The task was to find which of 13 crystals of three elements has a longitudinal speed of sound of 4.27 km/s, within 0.20 km/s. The longitudinal speed of sound was calculated for one candidate at a time with PBEsol+D3(BJ) in SIESTA 5.4.2. The candidates and their known mean atomic mass were as follows.

| candidate | mean atomic mass (u) |
|---|---|
| MgCdTe2 (P-4m2) | 97.98 |
| GaIn3P4 (P-43m) | 67.26 |
| Ca2ZnN2 (I4/mmm) | 34.71 |
| Al3As2P (Imm2) | 43.63 |
| Ga2AsP (P-4m2) | 61.34 |
| MgCd3S4 (P-43m) | 61.22 |
| Na4Br3Cl (Pm-3m) | 45.89 |
| In3As2P (Imm2) | 87.55 |
| GeSiC2 (P3m1) | 31.18 |
| LuAl3O6 (R3) | 35.19 |
| Mg3CdS4 (P-43m) | 39.20 |
| Cd4HgSe5 (I-4m2) | 104.51 |
| SrMg3O4 (Pm-3m) | 28.07 |

The candidates were ordered using a trend found in earlier results for crystals of three elements: those with a higher mean atomic mass mostly had a lower longitudinal speed of sound.

The first candidate was Al3As2P, with a longitudinal speed of sound of 6.35 km/s.

Since the value exceeded the target, GaIn3P4 was chosen for its higher mean atomic mass of 67.26 u. The result was 5.08 km/s.

A straight-line estimate through the two latest results pointed to a mean atomic mass near 82.33 u. Among the candidates left, In3As2P (87.55 u) was closest. Its result was 4.32 km/s.

The search ended with In3As2P, whose result of 4.32 km/s met the target. It required three runs in all.